At which biaxial strain in the (110) plane does the Debye temperature of BP (zinc blende) reach 1072.5 K, within 1.0 K? Calculations with PBEsol in Quantum ESPRESSO 7.5 answer this. The available settings are -0.75, 0, +0.75 and +1.5 %. Runs at other settings are not possible.

Run 1 at 0 %: 1065.0 K.

The result lies below the target, and a single run gives no direction. The run at +1.5 % gives 1047.9 K.

The linear estimate from the last two runs is about -0.66 %. The next run uses the nearest available setting, -0.75 %, and gives 1072.9 K.

With this result inside the tolerance, the search for 1072.5 K is complete.